### A target ionisation energy among films with (010) faces that contain selenium

Using Quantum ESPRESSO and PBE, the ionisation energy of 13 films with (010) faces that contain selenium is calculated one candidate at a time until a value of 4.903 eV within 0.050 eV is found.

Values of band gap from earlier calculations are available for all candidates. They are given below.

```
candidate         crystal structure                     film  band gap (eV)
K2Au2GeSe4(010)                   –  10 Å, Se at the surface           1.45
AlAgTeSe(010)                    Cc                    8.8 Å           1.59
Ge2SnTe2Se(010)                  Cm                    4.2 Å           0.74
Sc2GeTe3Se(010)                Imm2                    5.9 Å           0.53
Pb3TeSeS(010)                  Imm2                   12.6 Å           1.13
CsRbAu2Se2(010)                Amm2                   14.3 Å           1.61
Cd4Te3Se(010)                    Cm                   11.5 Å           1.29
Sb2Te2Se(010)                    Cm                    4.2 Å           1.46
Cd3Te2Se(010)                  Imm2                   13.8 Å           1.05
Zn4SeS3(010)                     Cm                    7.8 Å           2.26
BiSb3Te3Se3(010)                 Cm                    8.3 Å           0.94
CuSbSe2(010)                   Pnma                    8.1 Å           0.43
Zn3TeSeS(010)                    Cm                    4.1 Å           2.53
```

The choice is guided by earlier results for films with (010) faces that contain selenium, in which a larger band gap mostly came with a higher ionisation energy.

For Sb2Te2Se(010), the first candidate, an ionisation energy of 4.967 eV is obtained. As the last value lies above the target, Cd4Te3Se(010), with a smaller band gap of 1.29 eV, follows. It yields 5.416 eV. The value obtained for Cd4Te3Se(010) moved in the wrong direction, so the band gap alone does not decide the outcome. Further candidates are calculated. With the result too high, Ge2SnTe2Se(010) is calculated next, as its band gap of 0.74 eV is smaller. The value obtained is 4.646 eV. A linear estimate from the last two results places the target at a band gap near 0.92 eV. The closest remaining candidate is BiSb3Te3Se3(010), at 0.94 eV, which yields 4.937 eV. This is the crystal that was looked for. The search is concluded after four runs.